Here the question is which of 11 films that contain arsenic reaches an ionisation energy of 5.8 eV within 0.1 eV, answered by calculating one candidate at a time with LDA in CP2K.

For reference, the table below lists the band gap of all candidates, taken from earlier calculations.

\begin{tabular}{lrrr}
\hline
candidate & crystal structure & film & band gap (eV) \\
\hline
AlGaSbAs(11-20) & R3m & 8.3 Å & 0.810 \\
AlIn3As4(010) & Cm & 8.4 Å & 1.092 \\
NaAsClF5(001) & – & 8 Å, Cl at the surface & 3.471 \\
B3AsN2(100) & Imm2 & 5.7 Å & 2.369 \\
CdGeAs2(110) & I-42d & 12.6 Å & 0.616 \\
ZnGeAs2(110) & – & 8 Å, As at the surface & 0.376 \\
CdAs(001) & Pbca & 8.0 Å & 0.737 \\
B6AsP2N3(10-10) & P31m & 8.7 Å & 0.522 \\
Al2InSbAs2(100) & Imm2 & 10.5 Å & 0.552 \\
Mn2As2O7(110) & C2/m & 15.7 Å & 0.460 \\
LaAs2(001) & P2\_1/c & 10.2 Å & 0.191 \\
\hline
\end{tabular}

The choice of candidates was guided by earlier results for films that contain arsenic, in which those with a larger band gap mostly show a higher ionisation energy.

First in line is Al2InSbAs2(100), yielding 5.0 eV. Since the value is below the target, the next choice is AlIn3As4(010), whose band gap is larger at 1.092 eV. The result is 5.1 eV. Below target. Next is B3AsN2(100), chosen for its larger band gap (2.369 eV), with the result 5.8 eV. This matches 5.8 eV within the tolerance, and the search ends with this crystal.